At what biaxial strain in its plane does the ionisation energy of GeSe (single layer) reach 4.587 eV, within 0.010 eV? Calculations with LDA in Quantum ESPRESSO 7.5 answer this. Runs are available only at 0, +0.5, +1 and +1.5 %.

The search starts at 0 %. The result there is 4.423 eV. The first run sat at the edge of the available settings. It came out too low. Settings on only one side are left to try. The run with +0.5 % gives 4.506 eV. The next setting comes from a straight line through the last two runs, which gives about +0.99 %. The nearest available choice is +1 %. The run there gives 4.590 eV. The result meets the target within the tolerance. No further runs are needed.